Which of the crystals that contain yttrium has the wanted effective hole mass

Goal: which of 11 crystals that contain yttrium has an effective hole mass of 0.50 mₑ, within 0.03 mₑ? Effective hole mass calculated one candidate at a time, with LDA in Quantum ESPRESSO. Earlier calculations give the band gap of each candidate. They are listed below.

| candidate | band gap (eV) |
|---|---|
| KYSe2 (R-3m) | 1.63 |
| YAlO3 (cubic perovskite) | 2.83 |
| Y2Al3GaN6 (P3m1) | 0.52 |
| YAlN2 (P3m1) | 1.88 |
| YSc2InN4 (R-3m) | 0.59 |
| YPtSb (half-Heusler) | 0.43 |
| YGaBiN3 (P3m1) | 0.50 |
| YScGaN3 (P3m1) | 0.67 |
| YScAl2N4 (I-4m2) | 0.89 |
| KYO2 (R-3m) | 3.90 |
| Y2Sc6AlInN10 (P1) | 0.39 |

For crystals that contain yttrium, a larger band gap mostly goes with a larger effective hole mass. That is from earlier results. We use it to pick the next candidate. Started with KYO2. Got 1.01 mₑ. The value is too high. With a smaller band gap of 2.83 eV, YAlO3 is next and gives 0.73 mₑ. Linear estimate for band gap: 1.95 eV. YAlN2 is closest among those left, with 1.88 eV. Value 1.74 mₑ. YAlN2 does not follow the rule. Other factors besides band gap matter. Going on. Over target, so smaller band gap next. Candidate Y2Sc6AlInN10, band gap 0.39 eV. Result: 0.51 mₑ. This is the crystal we were looking for. The search ends.